A search was made among 10 crystals of three elements for a longitudinal speed of sound of 7.10 km/s, within 0.20 km/s, with each candidate calculated in turn using SevenNet-l3i5 in SevenNet.

For all candidates, the mean atomic mass was available beforehand. The values are listed below.

```
candidate,structure,mean atomic mass (u)
GaInSb2,R3m,107.0
Zr3HfO8,C222,48.3
FeNiPt2,Pmmm,126.2
HfSi5N8,Pm,30.8
ZrSnO3,R3m,51.6
Al5AsP4,Imm2,33.4
Ta3NbIr4,I4/mmm,175.6
Ti2MnCo,P4/mmm,52.4
HfMoN2,P-3m1,75.6
RbKBr2,P4/mmm,71.1
```

The choice of candidates was guided by earlier results for crystals of three elements, in which the longitudinal speed of sound was mostly lower where the mean atomic mass was higher.

The first calculation, for ZrSnO3, yielded 5.40 km/s.

The value lay below the target, so the search moved to a lower mean atomic mass. For HfSi5N8, with 30.8 u, the calculation gave 8.01 km/s.

A linear estimate based on the last two results gave a mean atomic mass of about 38.1 u. The candidate Al5AsP4, with 33.4 u, was closest and resulted in 7.23 km/s.

The value agreed with the target of 7.10 km/s, so this crystal was taken as the one sought.